# Matching a target band gap within crystals that contain lutetium

Which of 12 crystals that contain lutetium comes to a band gap of 2.0 eV, give or take 0.2 eV? To find out, LDA calculations in FLEUR MaX-R8.1 are run for one candidate at a time. Before these calculations, each structure was relaxed with PBE.

Already known for all of them, the mean atomic mass is shown in the following table.

```
candidate  structure  mean atomic mass (u)
Lu2In3N5        Immm                  76.4
KLuTeS           R3m                  93.4
LuYO3           P3m1                  62.4
LuAg       CsCl type                 141.4
LuTaO4         P-4m2                  70.0
LuAlO3        I4/mcm                  50.0
LaLuAl2O6       Imm2                  46.4
LaLuH6          R-3m                  40.0
NaLuS2          R-3m                  65.5
LuNbO4         P-4m2                  55.3
LuMg       CsCl type                  99.6
LuOs2Si2      I4/mmm                 122.3
```

The choice is guided by earlier results for crystals that contain lutetium, in which the band gap mostly falls as the mean atomic mass rises.

1. Starting with LuAlO3, the calculation gives 3.8 eV.
2. As the result is too high, the search moves to a higher mean atomic mass and takes Lu2In3N5 (76.4 u), which comes out at 0.2 eV.
3. By a linear estimate from the last two results, the target corresponds to a mean atomic mass near 63.2 u. The closest remaining candidate is LuYO3 (62.4 u), which yields 4.0 eV.
4. Following a straight line through the last two results, the target should lie at a mean atomic mass of about 69.8 u. The nearest candidate still available is LuTaO4, with 70.0 u, and it gives 2.0 eV.

This meets the target of 2.0 eV within the tolerance, so this crystal is the match, after four runs.